Adjustment of thickness of a film with (111) faces for a prescribed surface energy of AgSn2 (fluorite)

The thickness of a film with (111) faces at which the surface energy of AgSn2 (fluorite) comes to 0.343 J/m², within 0.004 J/m², is sought. Calculations were performed with PBE in FLEUR. No settings other than 3.9, 7.9, 11.8 and 15.7 Å were considered in the calculations.

At 7.9 Å, the first run yields 0.365 J/m². The result lies above the target. To find the direction, a second run is performed at 3.9 Å, which yields 0.346 J/m². The target 0.343 J/m² is thereby reached within the tolerance, and no further runs were made.